This section searches 14 films with (110) faces for a crystal with a work function of 4.89 eV, allowing a deviation of 0.07 eV. Calculations with PBEsol in GPAW are carried out for one candidate after another. The following table summarizes the mean nearest-neighbour distance of the candidates, as obtained in earlier calculations.

\begin{tabular}{lrrr}
\hline
candidate & crystal structure & film & mean nearest-neighbour distance (Å) \\
\hline
NaScCdHg(110) & P4mm & 9.8 Å & 2.941 \\
LiPb(110) & CsCl type & 12.4 Å & 3.028 \\
Al2CoCu(110) & P4/mmm & 4.0 Å & 2.473 \\
CaB6(110) & Pm-3m & 11.7 Å & 1.847 \\
LiSc2Pt(110) & Heusler & 4.6 Å & 2.681 \\
AlGaNiRu(110) & P4mm & 8.4 Å & 2.482 \\
ZrTiSi4(110) & F222 & 8.5 Å & 2.539 \\
NiRu3(110) & Pmmm & 6.5 Å & 2.542 \\
In2Au(110) & antifluorite & 6.9 Å & 2.818 \\
MnAlAu2(110) & Heusler & 4.4 Å & 2.695 \\
Sc2ZnPt(110) & Heusler & 9.3 Å & 2.708 \\
CoSi(110) & CsCl type & 7.8 Å & 2.328 \\
TiAl2Cu(110) & P4/mmm & 6.0 Å & 2.595 \\
Sn(110) & I4\_1/amd & 16.5 Å & 2.991 \\
\hline
\end{tabular}

The choice is guided by earlier results for films with (110) faces, in which a larger mean nearest-neighbour distance was mostly accompanied by a smaller work function.

The first calculation is made for LiSc2Pt(110) and yields 3.49 eV. The result lies below the target, so the search turns to CoSi(110), whose mean nearest-neighbour distance of 2.328 Å is smaller. Its calculated value is 4.92 eV. This is close enough to the target of 4.89 eV, and the search among the crystals ends here.